**The strain normal to the plane of Zn6Te3Se2S (Pm) as a function of biaxial strain in the (001) plane**

The question is which biaxial strain in the (001) plane gives Zn6Te3Se2S (Pm) a strain normal to the plane of 1.0 %, within 0.2 %. Runs at several settings with PBEsol in VASP answer it. For reference, the available settings are -3, -1.5, +1.5 and +3 %, and no others.

The search starts at −3 %, with a result of 2.0 %. The value so far is too high. Since a crystal that is stretched in a plane usually gets thinner across it, the next run moves to +1.5 %, which gives −0.9 %. A straight line through the last two runs reaches the target at about −1.4 %. The nearest available setting is −1.5 %, which gives 1.0 %. That is close enough to the target of 1.0 %, and the search stops here.